### Locating a desired value of formation energy among crystals of space group R-3m that contain iodine

The question is which of 9 crystals of space group R-3m that contain iodine has a formation energy of -1.511 eV/atom, within 0.060 eV/atom. The formation energy is calculated with PET-OMat-S in UPET 0.3.1, one candidate at a time. The candidates and their mean nearest-neighbour distance, as known from earlier calculations, are set out below.

\begin{tabular}{lr}
\hline
candidate & mean nearest-neighbour distance (Å) \\
\hline
Ca2PI & 2.996 \\
CuAu3I4 & 2.941 \\
Cu2PI & 2.532 \\
Cs4NbBiI12 & 3.173 \\
Na3LiI4 & 3.185 \\
Ba2PI & 3.351 \\
Fe2PI & 2.408 \\
CuAg3I4 & 2.997 \\
Na3CuI4 & 3.119 \\
\hline
\end{tabular}

Earlier results for crystals of space group R-3m that contain iodine show that those with a larger mean nearest-neighbour distance mostly have a lower formation energy, and this trend guided the choice.

The search begins with Cs4NbBiI12, which gives -1.098 eV/atom.

The result lies above the target, and the search moves to a larger mean nearest-neighbour distance. For Ba2PI (3.351 Å) the calculation yields -1.496 eV/atom.

Ba2PI meets the target with -1.496 eV/atom, after two runs.